Our goal is a crystal with a minimum direct gap of 1.204 eV, within 0.100 eV, chosen from 13 crystals that contain germanium. The calculations use vdW-DF-C09 in SIESTA, and we run them for one candidate at a time. Before these calculations, the crystal structures had been relaxed with PBEsol. The table below lists the mean atomic mass of each candidate, which is already known:

| candidate | structure | mean atomic mass (u) |
|---|---|---|
| Si3Ge | P-3m1 | 39.22 |
| SiGe2SnO8 | P-1 | 35.00 |
| Si2Ge | P-3m1 | 42.93 |
| SiGeO4 | P-42_1m | 27.45 |
| Ru4Si3Ge | R3 | 70.15 |
| ZnGeSn2O6 | R3 | 47.14 |
| Si5GeN8 | Pm | 23.22 |
| MgCdGe2O4 | R3m | 43.25 |
| Si2GeN4 | P2_1/m | 26.40 |
| Si4GeSnN8 | P1 | 29.70 |
| TaAlGe2O6 | Fm-3m | 44.92 |
| LuTaGe2O6 | Fm-3m | 59.72 |
| Mg2GeSe2O2 | Cm | 44.45 |

Earlier calculations on crystals that contain germanium show a trend that guides our choice: crystals of this kind with a higher mean atomic mass mostly have a smaller minimum direct gap. First we take Si4GeSnN8, for which the minimum direct gap is 3.097 eV. The result is above the target. Moving to a higher mean atomic mass leads to TaAlGe2O6, whose mean atomic mass is 44.92 u. The calculation gives 2.001 eV. A linear estimate from the last two results suggests a mean atomic mass of about 55.99 u. Among the crystals still left, LuTaGe2O6 is nearest, at 59.72 u. Its result is 1.202 eV. Because this result is within the tolerance, this crystal is the one we were looking for.